Which of the crystals of space group Pm-3m had the wanted linear thermal expansion coefficient at 300 K

Among 14 crystals of space group Pm-3m, one was sought with a linear thermal expansion coefficient at 300 K of 28.3 ×10⁻⁶/K, within 1.0 ×10⁻⁶/K. The PBEsol calculations, run in VASP 6.6.1, took one candidate at a time. The bulk modulus of the candidates had been calculated before, and the values appear in the table below.

```
candidate,bulk modulus (GPa)
La4As3P,73.1
K8Te3Se,15.0
TiTa3C4,329.0
Sc3InN4,203.7
La3PbS4,80.0
LaY3Se4,84.3
Cs3RbBr4,12.8
Ca3PbF8,84.0
K4IBr3,14.3
HfTa3C4,324.3
Ti3AlC,162.7
Ti3InC,159.0
CaPb3S4,60.7
ZrTa3C4,317.5
```

Earlier results for crystals of space group Pm-3m showed that those with a higher bulk modulus mostly had a smaller linear thermal expansion coefficient at 300 K, and this guided the choice.

First came La4As3P, and its linear thermal expansion coefficient at 300 K turned out to be 9.6 ×10⁻⁶/K. That was too low, so the next candidate had a lower bulk modulus: K4IBr3, with 14.3 GPa. It gave 42.5 ×10⁻⁶/K. A linear estimate from the last two results pointed to a bulk modulus of roughly 39.7 GPa. The closest candidate left was CaPb3S4 (60.7 GPa), which gave 16.8 ×10⁻⁶/K. Fitting a straight line to the two latest results gave a bulk modulus of about 39.9 GPa. The nearest remaining candidate, K8Te3Se with 15.0 GPa, yielded 27.9 ×10⁻⁶/K. This was the crystal in question, since its value lay within the tolerance of the target.